## A crystal with the target change in volume per atom among point defects in crystals that contain mercury

This entry records a search among 9 point defects in crystals that contain mercury for a change in volume per atom of −3.5 %, within 0.1 %. I run PET-OMAD-S+D3(BJ) in UPET 0.3.1 for one candidate at a time.

For reference, here is the distance to the site's neighbours of every candidate from earlier calculations.

| candidate | crystal structure | defect | mean distance to neighbours (Å) |
|---|---|---|---|
| Hg2TeSe | R3m | In-doped, cell of 28 atoms | 2.676 |
| CdHgS2 | Pna2_1 | Zn-doped, cell of 32 atoms | 2.321 |
| Hg4Te3S | P-43m | Cl-doped, cell of 32 atoms | 2.878 |
| Zn3Hg2S5 | R3m | N-doped, cell of 30 atoms | 1.942 |
| Cd2Hg4Te3S3 | P3m1 | 8.33% Ga | 2.341 |
| Hg3Bi2S2Cl8 | C2/m | 25% Pb | 2.881 |
| ZnCd2HgSe3S | Pm | As-doped, cell of 32 atoms | 2.485 |
| Cd4Hg2SeS5 | Cm | Cl-doped, cell of 36 atoms | 2.753 |
| MgCdHg2Se4 | Pmm2 | Bi-doped, cell of 32 atoms | 2.762 |

Earlier results for point defects in crystals that contain mercury show that those with a larger distance to the site's neighbours mostly have a larger change in volume per atom. I use this to guide the choice. I start with Cd2Hg4Te3S3 with 8.33% Ga, which gives −0.9 %. To bring the value down I go to a smaller distance to the site's neighbours: N-doped Zn3Hg2S5 at 1.942 Å gives −3.5 %. So this is the one, found after two runs.